**Finding the pressure that gives ZnAlGaSe4 (I-4) the electronic permittivity I want**

Which pressure brings the electronic permittivity of ZnAlGaSe4 (I-4) to 7.32, within 0.01, can be answered with PBEsol calculations in the unnamed plane-wave code, and that is what was done here. Runs are only possible at 0, 0.5, 1 and 2 GPa, so the answer has to come from one of those settings.

Starting at 0 GPa, the calculation yields 7.25. The first run used the setting at the very end of the range, and its result was too low, so the search continued with the settings on the only side left, beginning with 1 GPa. It gave 7.36. From a straight line through the last two runs, the target should be met at around 0.64 GPa. The closest setting is 0.5 GPa, and it gives 7.30. The target of 7.32 lies between the results for 0.5 GPa and 1 GPa, which are neighbouring settings, but neither result is within the tolerance. The closest is 0.5 GPa at 7.30, and a straight line between the two results would reach the target at about 0.67 GPa.

The table below lists every run from the steps above, in the order they were carried out.

| pressure (GPa) | electronic relative permittivity |
|---|---|
| 0 | 7.25 |
| 1 | 7.36 |
| 0.5 | 7.30 |